## Which of the crystals of space group P3m1 reaches the wanted volume per atom

This workflow searches 12 crystals of space group P3m1 for one whose volume per atom equals 32.0 Å³ to within 0.6 Å³, calculating candidates one after another with revTPSS in VASP 6.6.1. The mean atomic mass of every candidate is already known and is listed in the table below.

| candidate | mean atomic mass (u) |
|---|---|
| GeSnSeS | 75.6 |
| In2CS | 68.4 |
| Ga2CS | 45.9 |
| RbLiSO | 35.1 |
| TiNbCrN3 | 39.1 |
| ScInN2 | 46.9 |
| Hg2SeS | 128.1 |
| GaAlAs2 | 61.6 |
| GaInN2 | 53.1 |
| ZnPbTeSe | 119.8 |
| Si5Ge2Sn | 50.5 |
| Al2CS | 24.5 |

In earlier results for crystals of space group P3m1, crystals whose mean atomic mass is higher mostly have a volume per atom that is larger, which serves as a guide for the selection.

For Al2CS, the first crystal calculated, the volume per atom is 15.5 Å³. The result falls short of the target, so the search moves to ZnPbTeSe, whose mean atomic mass of 119.8 u is higher. It gives 32.0 Å³. With this value the crystal meets the requirement, and no further candidates need to be calculated.